# Target density of Al2Ga2SbN3 (Pm): scan over biaxial strain in the (001) plane

We searched for the biaxial strain in the (001) plane that brought the density of Al2Ga2SbN3 (Pm) to 5.332 g/cm³, within 0.007 g/cm³, using LDA calculations in CP2K 2026.2. Runs could be carried out only at -2.25, -1.5, -0.75 and 0 %.

The search began with a run at −1.5 % and a result of 5.276 g/cm³.

So far the value had been too low. It is established that stretching a crystal usually lowers its density, so −2.25 % was chosen for the next run, and it gave 5.329 g/cm³.

With this result inside the tolerance, the search was complete after two runs.